**Screening crystals of space group Pm-3m for maximum atomic spin moment**

Which of 13 crystals of space group Pm-3m has a maximum atomic spin moment of 1.2 μB, to within 0.1 μB? The maximum atomic spin moment is obtained candidate by candidate from r2SCAN calculations in VASP 6.6.1.

Values of mean nearest-neighbour distance for the candidates, obtained in earlier calculations, are collected in the table below.

```
candidate  mean nearest-neighbour distance (Å)
Hf3CrN4                                 2.2323
GdRh3B                                  2.2729
CdCo3N                                  2.0719
Sc3MnS4                                 2.6032
Sm3InN                                  2.7081
Fe3PdN                                  2.0865
Fe3NiN                                  2.0429
NdB6                                    1.8665
Zr3VN4                                  2.2632
MnAlCo2                                 2.4602
ScMn3S4                                 2.6006
Mn3PdN                                  2.1658
TiCr3N4                                 2.0960
```

In earlier work on crystals of space group Pm-3m, crystals with a larger mean nearest-neighbour distance were mostly found to have a larger maximum atomic spin moment. The search uses this tendency to select candidates.

1. The search begins with Sc3MnS4, whose maximum atomic spin moment comes out as 4.2 μB.
2. Since the result is too high, CdCo3N is chosen next for its smaller mean nearest-neighbour distance (2.0719 Å). Its calculation yields 1.3 μB.

This crystal is therefore the one sought, and the search ends.